**Matching a wanted electron affinity within films that contain aluminium**

We want a crystal with an electron affinity of 4.112 eV, give or take 0.060 eV, from a set of 12 films that contain aluminium. Each candidate gets its own PBEsol calculation in Quantum ESPRESSO 7.5. We have the mean nearest-neighbour distance for all candidates from earlier calculations. They are listed here.

| candidate | crystal structure | film | mean nearest-neighbour distance (Å) |
|---|---|---|---|
| Sc3Al2N5(001) | Immm | 7.6 Å | 2.0544 |
| Al6SbAsP4(100) | – | 8 Å, Sb at the surface | 2.3625 |
| Sc3AlN4(010) | C2/m | 4.6 Å | 2.0118 |
| AlIn2As3(11-20) | P3m1 | 6.3 Å | 2.5366 |
| Al4N3F3(100) | C2 | 4.1 Å | 1.8641 |
| InAlN2(11-20) | R3m | 8.3 Å | 1.9141 |
| YAl2InN4(11-20) | R3m | 4.7 Å | 1.9257 |
| AlBN2(010) | Cm | 8.1 Å | 1.5659 |
| AlGa3As3P(010) | Cm | 9.9 Å | 2.3916 |
| Al3Ga2P4N(010) | Cm | 7.4 Å | 2.1465 |
| Al5GaN6(10-10) | – | 9 Å, Al at the surface | 1.8494 |
| AlSb(110) | zinc blende | 17.5 Å | 2.6557 |

Earlier results for films that contain aluminium show that those with a larger mean nearest-neighbour distance mostly have a larger electron affinity. We use this to choose the next candidate.

Candidate one is Al6SbAsP4(100), which gives 4.394 eV. Since the result is too high, we turn to Al3Ga2P4N(010), which has a smaller mean nearest-neighbour distance (2.1465 Å). It gives 4.150 eV. This crystal meets the target, and we stop.